We want to find the strain along [1-100] under uniaxial stress at which BaHfAl6Ni4 (P6/mmm) has a volume per atom of 15.71 Å³, give or take 0.01 Å³. To get there we run PBEsol calculations in VASP 6.6.1. The list of possible settings is short: -3, -2, -1 and 0 %. Nothing outside that list can be run.

We begin at 0 %, which gives 15.91 Å³. Here the physics tells us where to go: stretching a crystal usually gives it more volume. Our value is too high, so we step to -1 % and get 15.85 Å³. Putting a straight line through the last two results puts the target at roughly -3.3 %. The closest setting is -3 %, and there we get 15.71 Å³. That falls within the tolerance, so we are done.

Here are all the runs described above, in the order they were made.

```
strain (%)  volume per atom (Å³)
0                          15.91
-1                         15.85
-3                         15.71
```